# Strain along [0001] under uniaxial stress as a control parameter for the Poisson's ratio of BeO (wurtzite)

The Poisson's ratio of BeO (wurtzite) was calculated with Quantum ESPRESSO at the PBEsol level for several values of the strain along [0001] under uniaxial stress, until a value of 0.230 was reached within 0.001. The available settings are restricted to -3.6, -2.4, -1.2 and 0 %.

The first calculation, performed at 0 %, yielded 0.214. The first run was performed at an end of the range of settings and fell short of the target. The remaining candidates therefore lay on one side only, and the calculation was repeated with −1.2 %, giving 0.219. A straight line through the last two runs reaches the target at about −3.8 %. The nearest available setting, −3.6 %, gave 0.230. This result agrees with the target within the tolerance, so that no further runs were required.